Tuning the surface energy of WMo (Imma) by thickness of a film with (001) faces

Task: find the thickness of a film with (001) faces at which the surface energy of WMo (Imma) reaches 2.835 J/m², within 0.008 J/m². Calculations with PET-OMat-S in UPET 0.3.1 answer this. Runs are possible only at 4.4, 8.9, 13.3 and 17.8 Å.

Starting at 17.8 Å yields 2.996 J/m². Already at an end of the range, the first run gave a value that is too high. That leaves settings on one side only. Next is 8.9 Å, which gives 2.993 J/m². Going the same way, the search continues at 4.4 Å. Result: 2.839 J/m². This lies within the tolerance. Done in three runs.